We vary the strain along [11-20] under uniaxial stress for Zr7C3N4 (R-3m). The goal is a volume per atom of 12.55 Å³, within 0.01 Å³. The calculations use PET-MAD-S 1.6 in UPET 0.3.1. The runs are limited to -1.5, -1, -0.5 and 0 %.

We begin with 0 %. This gives 12.59 Å³. The result so far is too high. We know that stretching a crystal usually gives it more volume. So the next run uses -1 %. It gives 12.52 Å³. The last two runs give a linear estimate of about -0.57 %. The nearest available setting is -0.5 %. There we get 12.55 Å³. The value lies within the tolerance. We stop after three runs.